On the strain along [100] under uniaxial stress required for a specified mean nearest-neighbour distance in AlIn2As3 (Pm)

This section seeks the strain along [100] under uniaxial stress for which AlIn2As3 (Pm) attains a mean nearest-neighbour distance of 2.5312 Å, allowing a deviation of 0.0008 Å. The mean nearest-neighbour distance is calculated with PBEsol using VASP. Runs were possible at -2.4, -1.2, 0, +1.2 and +2.4 % only, and the discussion below is confined to these settings.

Beginning at -2.4 %, the first run returns 2.5230 Å.

At 0 %, the calculation gives 2.5313 Å. This setting was selected because the preceding value was too low and because stretching a crystal usually moves its atoms apart.

As this value is within the tolerance of the target, the search is concluded, having required two runs in total.

Interpolation between the calculated points indicates that exactly 2.5312 Å would correspond to a setting of about -0.03 %.